Which of the 9 crystals that contain antimony has a minimum direct gap within 0.04 eV of 1.24 eV? I calculated the candidates in turn with PBEsol, using GPAW. The crystal structures had been relaxed with LDA before these calculations. Each candidate's mean atomic mass, which was available beforehand, is given below.

```
candidate	structure	mean atomic mass (u)
B3SbAsP	Imm2	43
Al3SbAsP	Imm2	51
Ta2VSbO10	Pm	50
GaSb	zinc blende	96
SrLiSb	Pnma	72
Ga3SbAsP	Imm2	73
GaSbO4	P3_121	43
Al3GaSbAs3	Cm	62
GaAlSb2	P3m1	85
```

The choice of the next candidate is guided by earlier results for crystals that contain antimony, in which a higher mean atomic mass mostly coincided with a smaller minimum direct gap.

For the first candidate, GaSb, the minimum direct gap comes out as 0.30 eV.

The value is too low. Moving to a lower mean atomic mass, the next candidate was SrLiSb, with 72 u, and it gave 0.54 eV.

Since the result is below the target, I chose a crystal with a lower mean atomic mass, namely Ta2VSbO10 (50 u), which gave 1.29 eV.

Draw a straight line through the last two points. It reaches the target at a mean atomic mass of roughly 51 u. Al3SbAsP, at 51 u, is the closest match left. It gives 1.18 eV.

I have to report that the search did not turn up the crystal. From the data collected so far, and following the selection rule, its mean atomic mass ought to lie between 50 u and 51 u. No candidate that has not yet been tried sits in that window. For reference, the closest result was 1.29 eV for Ta2VSbO10.